To identify, among 8 films with (100) faces, a crystal with an electron affinity of 4.234 eV to within 0.050 eV, optB88-vdW calculations in CP2K 2026.2 are carried out for one candidate after another. All structures had been relaxed beforehand at the r2SCAN level. The table below lists the band gap of each candidate, taken from calculations carried out previously.

\begin{tabular}{lrrr}
\hline
candidate & crystal structure & film & band gap (eV) \\
\hline
GaIn4Sb5(100) & I-4m2 & 9.3 Å & 0.492 \\
Ga5AsP3N(100) & Imm2 & 7.5 Å & 0.454 \\
HfTiO4(100) & I-4m2 & 5.8 Å & 2.543 \\
RhP2(100) & P2\_1/c & 15.8 Å & 0.148 \\
Sc5InN6(100) & C2/m & 14.3 Å & 0.294 \\
AlGa2SbAs2(100) & I-4m2 & 4.1 Å & 1.059 \\
HfO2(100) & P4\_2/nmc & 5.3 Å & 2.662 \\
ZrS2(100) & Pca2\_1 & 12.8 Å & 1.208 \\
\hline
\end{tabular}

Earlier results for films with (100) faces show that those with a larger band gap mostly have a smaller electron affinity, and this guides the choice of candidate.

We begin with ZrS2(100), which gives 3.350 eV.

To raise the result, a candidate with a smaller band gap is needed, and RhP2(100) (0.148 eV) is calculated next, giving 5.281 eV.

Of the candidates not yet calculated, GaIn4Sb5(100), with a band gap of 0.492 eV, lies nearest to the linear estimate of 0.723 eV. It gives 4.206 eV.

This is the crystal that was looked for, and no further candidates need be examined.